For GaInN2 (Cm), the shear strain between [100] and [010] giving a minimum direct gap of 0.36 eV, within 0.01 eV, was sought. The runs used PBEsol in Quantum ESPRESSO. Runs were available for 0, +1.8, +3.6 and +5.4 %, and only for these.

The run at 0 % came first and yielded 0.49 eV. Next came +3.6 %, which gave 0.41 eV. It was chosen because the first run, made at an extreme setting, had given a value that was too high, leaving settings on one side only. A straight line through the last two runs reached the target at about +5.8 %. The nearest available setting was +5.4 %, which gave 0.36 eV. The result lay within the tolerance of the target, so no further runs were made.

All runs are collected in the table below, in the sequence in which they were performed.

```
strain (%)  minimum direct gap (eV)
0                              0.49
3.6                            0.41
5.4                            0.36
```